The aim is a strain normal to the plane of -2.13 % for TiZn (CsCl type), within 0.20 %, by changing the biaxial strain in the (001) plane. Each setting was calculated with PBEsol, using GPAW. Since the calculations can only be done at -1.6, -0.8, +0.8 and +1.6 %, the question really comes down to which of these settings gets closest.

I started at -1.6 %, which gives 2.37 %.
The current result is too high, and a crystal that is stretched in a plane usually gets thinner across it. Putting those two together, the next setting to try was +0.8 %. It gave -1.03 %.
Drawing a straight line through the last two results puts the target at roughly +1.58 %. The closest setting I could use is +1.6 %, and it gives -2.14 %.
Since this is within the tolerance, the search is finished, with three runs in total.